**Finding a chosen band gap among crystals that contain selenium**

Using FLEUR with LDA (VWN), the band gap is calculated for one of 10 crystals that contain selenium after another, until one comes within 0.060 eV of 0.469 eV. The structures used here come from an earlier relaxation with PBEsol.

Below is the mean atomic mass of each candidate, known beforehand.

| candidate | structure | mean atomic mass (u) |
|---|---|---|
| MgZn2SeS2 | P3m1 | 50 |
| Ge2TeSe | R3m | 88 |
| HgCdSe2 | P-4m2 | 118 |
| Cd4Se3S | P-43m | 90 |
| Zn2SeS | R3m | 60 |
| MnBiSeS | P3m1 | 94 |
| Mg3Se2S | P3m1 | 44 |
| AgAsSe2 | R-3m | 85 |
| AgSe | zinc blende | 93 |
| CdSnPbTeSe2 | Cm | 121 |

The choice here is guided by earlier results for crystals that contain selenium, where a higher mean atomic mass has mostly come with a smaller band gap.

First up is MgZn2SeS2, with a result of 1.621 eV.

Since the result is above the target, a crystal with a higher mean atomic mass comes next. Ge2TeSe, at 88 u, gives 0.436 eV.

So this is the crystal in question, and the search stops after two runs.